### Biaxial strain in the (001) plane as a control parameter for the mean nearest-neighbour distance of Ni3PtSi2Ge2 (Pm)

We want to find the biaxial strain in the (001) plane at which Ni3PtSi2Ge2 (Pm) has a mean nearest-neighbour distance of 2.3436 Å, to within 0.0008 Å. The calculations are done with PBEsol in VASP 6.6.1. For this question, only the settings 0, +1.5, +3 and +4.5 % are open to us in the runs.

The first run, at 0 %, gives 2.3275 Å. Known from physics: stretching a crystal usually moves its atoms apart. With the current value too low, the search moves to +3 % and obtains 2.3383 Å. From a linear estimate through the two most recent runs, the target should lie at about +4.5 %. The next run is at +4.5 %, the nearest available setting, and gives 2.3434 Å. Since this value is within the tolerance, we stop here, after three runs.

The table that follows records each run in turn, in the order of execution.

| strain (%) | mean nearest-neighbour distance (Å) |
|---|---|
| 0 | 2.3275 |
| 3 | 2.3383 |
| 4.5 | 2.3434 |